A crystal with the wanted net spin moment per atom among crystals of the Cu3Au type

To find a net spin moment per atom of 1.054 μB within 0.030 μB among 10 crystals of the Cu3Au type, we calculated the candidates one at a time with TPSS in VASP. The table below lists the volume per atom of each candidate, as found in earlier calculations.

| candidate | volume per atom (Å³) |
|---|---|
| MnPt3 | 14.9 |
| FePd3 | 14.3 |
| TiCu3 | 13.1 |
| Ni3Pt | 11.9 |
| VAu3 | 17.0 |
| MnNi3 | 11.0 |
| TiAg3 | 17.4 |
| FeNi3 | 10.7 |
| MnZn3 | 13.2 |
| FeCo3 | 10.8 |

Earlier results for crystals of the Cu3Au type show that those with a larger volume per atom mostly have a smaller net spin moment per atom. This helps decide which candidate to try next. The first candidate is TiAg3, with a net spin moment per atom of 0.537 μB. The result is below the target, so the next candidate should have a smaller volume per atom. FePd3, with 14.3 Å³, comes out at 1.089 μB. Going by a linear estimate through the last two results, the target needs a volume per atom of about 14.5 Å³. Next is MnPt3, closest at 14.9 Å³, which gives 1.072 μB. That fits, so the search stops with this crystal.